Using PBE+D3(BJ) in VASP 6.6.1, we look for the biaxial strain in the (001) plane that brings the strain normal to the plane of Nb2W2TeSe7 (Pm) to -0.571 %, within 0.100 %. Keep in mind that the settings are fixed in advance. Only -3, -1.5, +1.5 and +3 % can be used.

At -1.5 %, the first run gives a value of 0.786 %.

We know that a crystal that is stretched in a plane usually gets thinner across it. With the current value too high, this points to +1.5 % as the next setting, which gives -0.605 %.

This is within the tolerance, so the search ends after two runs.

Between the runs, an interpolation gives about +1.43 % as the point where the value equals -0.571 % exactly.